**Locating the pressure at which Nb2AsP (Pc) attains a given lattice parameter c**

Using PBE in VASP, we determined the pressure required for the lattice parameter c of Nb2AsP (Pc) to equal 6.22 Å within 0.01 Å. Runs are available at 0, 3, 6 and 12 GPa and at no other settings.

An initial calculation at 0 GPa returned 6.27 Å. The current result was too high, and given that pressure usually shortens the lattice parameters, the appropriate next setting was 3 GPa. This run returned 6.23 Å. The result is within the tolerance, and no further runs were needed. In total the search took two runs.